We look for a crystal among 14 crystals that contain oxygen whose basal-plane phonon-limited resistivity at 300 K is 18 μΩ cm, to within 2 μΩ cm. Each candidate is calculated separately with r2SCAN, using the unnamed plane-wave code. Previous calculations provide the Drude plasma energy of all candidates, and we summarise them in the table that follows.

| candidate | Drude plasma energy (eV) |
|---|---|
| SrCuO2 (P4/mmm) | 4.12 |
| CoPdO2 (R-3m) | 3.77 |
| SrAgO2 (P4/mmm) | 4.53 |
| IrO2 (rutile) | 3.89 |
| Ti2O (CdI2 type) | 3.80 |
| CoPtO2 (R-3m) | 4.83 |
| Sc2O (I4_1/amd) | 2.59 |
| ReO3 (ReO3 type) | 5.85 |
| Sc2AsO (R-3m) | 4.06 |
| CuO (P4_2/mmc) | 3.67 |
| PdIrO2 (R-3m) | 3.06 |
| CaCuO2 (P4/mmm) | 4.36 |
| NbVCO (P3m1) | 3.26 |
| OsO2 (rutile) | 3.43 |

To guide the choice, we rely on a trend seen in earlier results for crystals that contain oxygen: where the Drude plasma energy is higher, the basal-plane phonon-limited resistivity at 300 K is mostly lower. The first candidate is CoPdO2. Its basal-plane phonon-limited resistivity at 300 K comes out as 3 μΩ cm. The value falls short of the target. A candidate with a lower Drude plasma energy is OsO2 (3.43 eV), and its result is 17 μΩ cm. Hence this crystal is the one we set out to find, and the search ends.